A search for a set elastic constant C11 across crystals that contain aluminium

Among 9 crystals that contain aluminium, we look for one whose elastic constant C11 equals 293.3 GPa within 7.0 GPa. MACE calculates the elastic constant C11 at the MACE-MPA-0 level for one candidate at a time. Earlier calculations give the formation energy of each candidate, as listed below.

| candidate | structure | formation energy (eV/atom) |
|---|---|---|
| AlNi2AuSb2 | R3m | -0.243 |
| NbAlCo2 | P4/mmm | -0.373 |
| Al2CuAg | R3m | -0.025 |
| AlInS3 | R-3c | -0.667 |
| Al2Ga3Bi2As3 | R3m | -0.150 |
| Al6GaAs6P | R3m | -0.481 |
| Ti4AlCdC2 | P-6m2 | -0.668 |
| La2Al8Ru | P4/mmm | -0.400 |
| ScAl2GaN4 | P3m1 | -1.224 |

Among crystals that contain aluminium, those with a higher formation energy mostly have a lower elastic constant C11, according to earlier results. We use this to choose the next candidate. Starting with AlNi2AuSb2, we obtain 135.0 GPa. That is too low, so the next candidate has a lower formation energy: Ti4AlCdC2, at -0.668 eV/atom. It gives 239.9 GPa. Below target. Next comes ScAl2GaN4, with a lower formation energy (-1.224 eV/atom), and the result is 296.9 GPa. This crystal fits the target of 293.3 GPa, and the search stops here.